# A target lattice parameter a among crystals of the CsCl type

We're looking among 11 crystals of the CsCl type for one with a lattice parameter a of 3.630 Å, give or take 0.030 Å. Each candidate is calculated with MACE-MPA-0 in MACE, one after the other. The table gives the mean atomic mass for each candidate, which we have already.

```
candidate,mean atomic mass (u)
MgTa,102.6
ScRh,73.9
TiFe,51.9
LuHg,187.8
TiAg,77.9
CuAu,130.3
AlCo,43.0
ReW,185.0
MnW,119.4
FeSi,42.0
AuSn,157.8
```

We can lean on what is known for crystals of the CsCl type. There, those with a higher mean atomic mass have mostly shown a larger lattice parameter a, and this guides the choice.

1. Let's begin with FeSi. Its lattice parameter a is 2.729 Å.
2. We're under the target, so the next candidate should have a higher mean atomic mass. LuHg has 187.8 u, and it comes out at 3.647 Å.

Since the result is within the tolerance of the target value, this is the crystal we wanted.